**Searching among crystals that contain aluminium for a target minimum direct gap**

We search among 13 crystals that contain aluminium for a crystal with a minimum direct gap of 3.1 eV, within 0.2 eV. We calculate the minimum direct gap for one candidate at a time with PBE in CP2K. Before computing these values, we optimize the structures with r2SCAN.

The candidates and their known mean atomic mass are as follows.

\begin{tabular}{lrr}
\hline
candidate & structure & mean atomic mass (u) \\
\hline
AlGa2As3 & Imm2 & 65 \\
MnAl2O4 & spinel & 25 \\
AlGa2Sb3 & P3m1 & 89 \\
BaNb2Al2Pb3O12 & I4mm & 60 \\
Al4As3P & Pmm2 & 45 \\
LuScAl2O6 & I-42m & 37 \\
Y3Al4N7 & C2/m & 34 \\
MgHfAl2O6 & P4/mmm & 35 \\
KAlSiO4 & P6\_3 & 23 \\
AlIn2N3 & C2/m & 50 \\
SrTiAl2O6 & P4/mmm & 29 \\
NaAlSiO4 & P6\_3 & 20 \\
AlGaIn4N6 & Cm & 53 \\
\hline
\end{tabular}

The choice of candidates follows a trend seen in earlier results for crystals that contain aluminium. In these, a higher mean atomic mass usually comes with a smaller minimum direct gap.

We start with AlGa2As3 and obtain a minimum direct gap of 0.9 eV.

A lower mean atomic mass should raise the result, so we calculate MgHfAl2O6, with 35 u, and find 3.0 eV.

The crystal thus meets the target of 3.1 eV, and no further candidate is needed.